The question is at which biaxial strain in the (001) plane the volume per atom of Na2S (antifluorite) reaches 21.729 Å³, within 0.060 Å³. I answer it with LDA calculations in SIESTA. I can run the calculations at -2, -1, 0, +1 and +2 % and at no other settings.

The first result, at 0 %, is 21.988 Å³. At this point the result is too high, and stretching a crystal usually gives it more volume. That points to −2 %, and the run there gives 21.420 Å³.

A straight line through the last two results points to about −0.9 %. I run −1 %, the closest setting available, and it gives 21.709 Å³. It falls within the tolerance, which ends the search after three runs.